The task is to find which of 13 crystals that contain phosphorus has a minimum direct gap of 2.13 eV, to within 0.05 eV. We work through the candidates one by one. The calculations use optB88-vdW in VASP. The structures used here come from an earlier relaxation with PBEsol.

For each candidate, the mean atomic mass is known in advance. The values are listed here.

| candidate | mean atomic mass (u) |
|---|---|
| B4PN3 (Cm) | 15 |
| Ga5As3P2 (R3m) | 64 |
| TaNbP2O8 (Pm) | 39 |
| KInPI (R3m) | 78 |
| LiInPI (R3m) | 70 |
| Al2SbP (P3m1) | 52 |
| MgGePN (P3m1) | 35 |
| NaInPI (R3m) | 74 |
| AlGa3As2P2 (P3m1) | 56 |
| Al2Ga4AsP5 (Pmm2) | 47 |
| AlInP2 (R3m) | 51 |
| B2PN (R3m) | 17 |
| BaPIO2 (Cmcm) | 65 |

For crystals that contain phosphorus, earlier results show that the mean atomic mass and the minimum direct gap mostly move in opposite ways. So a higher mean atomic mass points to a smaller minimum direct gap. I chose candidates with this in mind. Our first candidate is MgGePN, with a calculated minimum direct gap of 1.96 eV. The result is below the target. The next candidate should have a lower mean atomic mass. We choose B2PN, at 17 u. It gives 1.55 eV. B2PN did not behave as expected. Its result is further from the target. This shows that mean atomic mass is not the only factor. We keep searching. Since the result is too low, we look for a lower mean atomic mass. B4PN3 has 15 u. Its result is 2.15 eV. That matches the target of 2.13 eV within the tolerance. The search ends with this crystal.